The question here is which of 10 crystals of space group Imm2 has an effective electron mass of 0.06 mₑ, within 0.01 mₑ. The effective electron mass is calculated with PBEsol in SIESTA, one candidate at a time. Before these calculations, the structures had been relaxed with r2SCAN.

Earlier calculations give the minimum direct gap for every candidate, as follows:

\begin{tabular}{lr}
\hline
candidate & minimum direct gap (eV) \\
\hline
Zr2Pb4Sb2O13 & 2.013 \\
MgZn4O5 & 1.155 \\
Mg2Zn3O5 & 1.506 \\
MgSiO3 & 4.551 \\
B5Sb3As2 & 0.827 \\
Ga5As3P2 & 1.019 \\
Zn5TeSeS3 & 1.291 \\
Hf3Si3N8 & 2.017 \\
ZnCd2S3 & 1.358 \\
ZnSiO3 & 2.651 \\
\hline
\end{tabular}

Earlier results for crystals of space group Imm2 show that those with a larger minimum direct gap mostly have a larger effective electron mass, so I used that to guide the choice.

The first calculation, for Mg2Zn3O5, gave 0.24 mₑ. The result lies above the target. The next candidate was Ga5As3P2, with a smaller minimum direct gap of 1.019 eV, and it gave 0.06 mₑ. That matches the target of 0.06 mₑ within the tolerance, so this is the crystal I was looking for. It took two runs to find it.